### Which of the films that contain scandium has the wanted band gap?

This search goes through 11 films that contain scandium, calculating one band gap at a time with PBE in the unnamed plane-wave code, until one comes within 0.200 eV of 1.242 eV.

The table below collects the mean nearest-neighbour distance of the candidates, taken from earlier calculations.

```
candidate          crystal structure                    film  mean nearest-neighbour distance (Å)
YScAlInN4(010)                    Cm                   3.5 Å                                 1.93
Sc2O3(0001)                     R-3c                   9.6 Å                                 2.03
ScInN2(11-20)                   P3m1                   8.9 Å                                 2.08
YSc4N5(100)                     C2/m                   4.7 Å                                 2.03
Y2Sc2InN5(100)                  C2/m                   4.8 Å                                 2.09
YSc3Al2In3N9(010)                  –  7 Å, Al at the surface                                 2.17
ScAl2InO6(001)                P2_1/c                   5.1 Å                                 1.86
ScPO4(100)                       I-4                   5.7 Å                                 1.62
ScNb2VB4(010)                   Amm2                   8.3 Å                                 2.05
LaScTe(100)                   P4/nmm                  11.1 Å                                 3.12
ScNbInC(10-10)                P6_3mc                  11.3 Å                                 2.40
```

For films that contain scandium, a larger mean nearest-neighbour distance has mostly gone together with a smaller band gap in earlier results, and this helps us decide which candidate to try.

First, we calculate ScAl2InO6(001). The result is 2.200 eV.

The value lies above the target. We therefore choose a crystal with a larger mean nearest-neighbour distance, namely ScInN2(11-20) (2.08 Å), which gives 1.223 eV.

This result meets the tolerance, so this crystal is the one we wanted.